Target: minimum direct gap of B2PN (single layer) equal to 1.680 eV, tolerance 0.030 eV. Variable: strain along a shortest lattice vector under uniaxial stress. Method: PBE. Program: GPAW. Runs are available only at the following settings: -1.6, -0.8, 0, +0.8 and +1.6 %.

Run 1, at +0.8 %: 1.991 eV.

Since the value exceeds the target and a single point gives no slope, a run at -0.8 % follows. Result: 1.689 eV. At -0.8 %, with 1.689 eV, the condition is fulfilled, and the search ends after two runs.